Using the thickness of a film with (11-20) faces to reach a target work function for SrPdP (P6_3/mmc)

Suppose we need the work function of SrPdP (P6_3/mmc) to be 3.626 eV, to within 0.010 eV. At which thickness of a film with (11-20) faces does that happen? Calculations with PBEsol in CP2K 2026.2 can tell us. The structures used here were relaxed beforehand with a different method, r2SCAN. In this tutorial, the only settings we can run are 4.1, 6.1, 8.2 and 10.2 Å.

Our first try is at 6.1 Å, and it gives 3.374 eV.
The value is too low. To learn which way to move, we need a second point, so we run at 4.1 Å and get 3.233 eV.
Because the last step took us away from the target, the next setting is 8.2 Å, on the opposite side, giving 3.628 eV.
That is within the tolerance of the target, so the search is finished.